Finding a target entropy at 298 K among crystals of three elements

Among 10 crystals of three elements, we look for an entropy at 298 K of 28 J/(K·mol of atoms), within 1 J/(K·mol of atoms). Calculations with PET-OMAD-S in UPET 0.3.1 test the candidates one after another. Known beforehand is the mean atomic mass of each candidate:

| candidate | mean atomic mass (u) |
|---|---|
| Ca2AsI (R-3m) | 70.5 |
| MgHgS2 (P-4m2) | 72.3 |
| ZrAl2B6 (R-3m) | 23.3 |
| Y4PS3 (Pm-3m) | 60.3 |
| Sr2FeH6 (Fm-3m) | 26.3 |
| Mg2SeS (P4/mmm) | 39.9 |
| CdSnO3 (R-3) | 55.8 |
| LuTiRu2 (Heusler) | 106.2 |
| MgCd3Te4 (P-4m2) | 109.0 |
| Ni3Pb2Se2 (R-3m) | 106.9 |

We can use a trend here. Earlier results for crystals of three elements show that the entropy at 298 K is mostly higher where the mean atomic mass is higher. This points to the next candidate.

The search begins with MgHgS2. It gives 35 J/(K·mol of atoms). Too high. We move to a lower mean atomic mass and pick CdSnO3 (55.8 u). The result is 23 J/(K·mol of atoms). A straight line through the last two results puts the target at a mean atomic mass of about 62.7 u. Of those left, Y4PS3 comes nearest, at 60.3 u. It gives 29 J/(K·mol of atoms). It meets the tolerance. This crystal is the answer, found after three runs.